**Searching crystals of space group P3m1 for a target mean nearest-neighbour distance**

There are 8 crystals of space group P3m1 to choose from. We want one with a mean nearest-neighbour distance of 2.489 Å, give or take 0.010 Å. We calculate one candidate at a time with CHGNet 0.3.0+D3(BJ) in the chgnet package.

Below is the known mean atomic mass for each candidate.

| candidate | mean atomic mass (u) |
|---|---|
| ZnCdSe2 | 84 |
| Al5InN6 | 28 |
| Mg2Zn3CdSe6 | 69 |
| SiSeS | 46 |
| SnSeS | 77 |
| Ga2AsP | 61 |
| GeSeS | 61 |
| ZnPbI4 | 130 |

Earlier results for crystals of space group P3m1 show a trend. Those with a higher mean atomic mass mostly have a larger mean nearest-neighbour distance. I used this to choose the next candidate. For Ga2AsP, the first candidate, we get 2.376 Å. That value is too low. We move to a higher mean atomic mass and take Mg2Zn3CdSe6, whose mean atomic mass is 69 u. The result is 2.486 Å. This is within the tolerance of the target. So this is the crystal we were looking for.